Biaxial strain in the (0001) plane at which ScGaN2 (P3m1) attains the wanted band gap

The biaxial strain in the (0001) plane at which the band gap of ScGaN2 (P3m1) reaches 2.42 eV within 0.03 eV is sought. It is determined by PBEsol calculations with VASP. Results can be obtained at -2, -1, 0, +1 and +2 % and at no intermediate or additional settings.

At 0 %, a value of 2.15 eV is obtained. This is too low, and the direction is not yet known, so a second run is made at +2 %. It gives 1.72 eV. From a straight line through the last two results, the target is expected at about −1.3 %. The run at −1 %, the nearest possible, gives 2.29 eV. A straight line through the last two runs reaches the target at about −1.7 %. The nearest available setting is −2 %, which gives 2.41 eV. This is within the tolerance, and the search ends.